Target: a volume per atom of 27.5 Å³ for Zn3CdTe2Se2 (Pm), with a tolerance of 0.1 Å³. We vary the biaxial strain in the (001) plane and calculate each case with SevenNet-0 in SevenNet 0.13.0. The settings we can actually compute are -2.4, -1.2, 0, +1.2 and +2.4 %, and no others.

The first calculation is at 0 %, and it gives 27.9 Å³. We are too high at the moment. We know that stretching a crystal usually gives it more volume. That points to -1.2 %, which gives 27.6 Å³. This is close enough to 27.5 Å³, within the tolerance. The search ends after two runs.